For Al3SbAs2 (I-4m2), we look for the biaxial strain in the (001) plane that brings the density to 3.957 g/cm³, to within 0.008 g/cm³, using r2SCAN calculations in the unnamed code. Runs can be done only at -2, -1, 0, +1 and +2 %, and at no other settings.

We start at 0 %, which gives 3.910 g/cm³. So far the result is too low, and stretching a crystal usually lowers its density. That points to -1 %, and the run there gives 3.952 g/cm³. That is within tolerance of the target, so the search stops here after two runs.